Task: search 10 crystals that contain cadmium for a density of states near the Fermi level of 0.062 states/eV per atom within 0.009 states/eV per atom, running r2SCAN in VASP for one candidate at a time. Structures: relaxed with r2SCAN+rVV10 before the calculations reported here. For each candidate, the mean atomic mass is given:

```
candidate	mean atomic mass (u)
CdPbSe2 (P4mm)	119
CdSnSe2 (P-6m2)	97
Cd3GeO4 (Cm)	59
CdGeSe2 (P4mm)	86
CdPbSe2 (P-6m2)	119
Cd3Te2Se (P-3m1)	112
ZnCdO2 (P4/mmm)	52
MgCdO2 (P4/nmm)	42
CdSnTeSe (Pm)	109
Cd2TeSe (P4/nmm)	108
```

Earlier results for crystals that contain cadmium show mean atomic mass and density of states near the Fermi level mostly rising together: a higher mean atomic mass, a higher density of states near the Fermi level. The next candidate is chosen accordingly.

Candidate 1 is Cd3Te2Se, which gives 0.306 states/eV per atom. Since the value is too high, ZnCdO2 follows, its mean atomic mass being lower at 52 u. It yields 0.059 states/eV per atom. This is the one looked for. It agrees with 0.062 states/eV per atom within the tolerance.